Calculations with LDA in CP2K were used to find at which biaxial strain in the (0001) plane the mean nearest-neighbour distance of Al5GaAs3P3 (P3m1) came to 2.392 Å, within 0.002 Å. The available settings were limited to -2, -1, 0, +1 and +2 %, and no runs were made at other values.

The first run, at 0 %, gave 2.375 Å.

The value so far was too low. Since stretching a crystal usually moves its atoms apart, the next run used +1 %, which gave 2.383 Å.

A linear estimate from the last two runs gave about +2.1 %, and the calculation was therefore made at +2 %, the nearest setting, yielding 2.391 Å.

The result lay within the tolerance around the target of 2.392 Å, so no further run was made.